Task: set the biaxial strain in the (001) plane so that the density of Ti2CoNiGe2 (Pmn2_1) is 7.220 g/cm³, within 0.010 g/cm³. Method: PET-OMat-S. Program: UPET. Only the settings -1.2, 0, +1.2 and +2.4 % can be computed.

The first run, at 0 %, gives 7.123 g/cm³.

The value is too low. We know that stretching a crystal usually lowers its density. So we move to -1.2 %. The result is 7.216 g/cm³.

This is close enough. The search stops.